### Finding the strain along [001] under uniaxial stress that gives Al6CoRh3Ru2 (Pmmm) the wanted volume per atom

We look for the strain along [001] under uniaxial stress at which Al6CoRh3Ru2 (Pmmm) has a volume per atom of 13.063 Å³, within 0.009 Å³, and run MACE-MPA-0 calculations in MACE to find it. The workflow accepts only -3, -2, -1 and 0 % as settings, so the answer has to come from this list.

At 0 %, the first calculation yields 13.245 Å³. The current value is too high. Physics tells us that stretching a crystal usually gives it more volume. On that basis we pick -2 % next and get 13.118 Å³. A straight line through the last two points meets the target at roughly -2.9 %. At -3 %, the nearest setting, we get 13.064 Å³. This lies within the tolerance, so the search stops here after three runs.